### Finding the thickness of a film with (001) faces that gives HfN (rock salt) a chosen work function

For HfN (rock salt), we look for the thickness of a film with (001) faces that gives a work function of 2.335 eV, to within 0.020 eV. Each run is a PBE calculation in Quantum ESPRESSO 7.5. The choice is restricted to 4.5, 6.8, 9.1 and 11.3 Å, since these are the only settings at which a run can be made.

We begin at 11.3 Å and obtain 2.208 eV.
Starting at an end of the range gave a value that was too low. That leaves a single direction to search in, and the next choice is 6.8 Å. It yields 2.332 eV.
The search is finished, since this value is close enough to 2.335 eV. It took two runs.